### A search among crystals of space group P-4m2 for a given elastic constant C11

The goal is an elastic constant C11 of 69 GPa, within 10 GPa, among 12 crystals of space group P-4m2. The candidates are calculated one by one with PBE in VASP 6.6.1.

From previous calculations we already know the volume per atom of each candidate. These values are listed here.

```
candidate  volume per atom (Å³)
CdPbAs2                  31.170
B2PN                      8.766
RbScCdN2                 21.840
Mg4Te3S                  31.153
TiAlN2                   11.525
Na2LiInP2                20.965
Be2TeS                   18.405
Al2GaInN4                12.130
AlGa3Sb4                 30.050
YGaN2                    14.953
Si3Ge                    21.148
AlInP2                   23.423
```

The choice is guided by a pattern seen in earlier results for crystals of space group P-4m2: a larger volume per atom mostly comes with a lower elastic constant C11.

The first candidate is Na2LiInP2, and its elastic constant C11 comes out as 87 GPa. Because the result is too high, we choose RbScCdN2 next, whose volume per atom of 21.840 Å³ is larger. Its value is 102 GPa. With RbScCdN2 the value moved the wrong way, so factors other than the volume per atom must play a part. The search goes on. Because the result is too high, we choose AlInP2 next, whose volume per atom of 23.423 Å³ is larger. Its value is 130 GPa. Contrary to the rule of thumb, AlInP2 takes us further from the target, which shows that the volume per atom alone does not decide the outcome. We carry on from here. Because the result is too high, we choose Mg4Te3S next, whose volume per atom of 31.153 Å³ is larger. Its value is 62 GPa. That matches the target of 69 GPa closely enough, and this crystal is the one the search was after.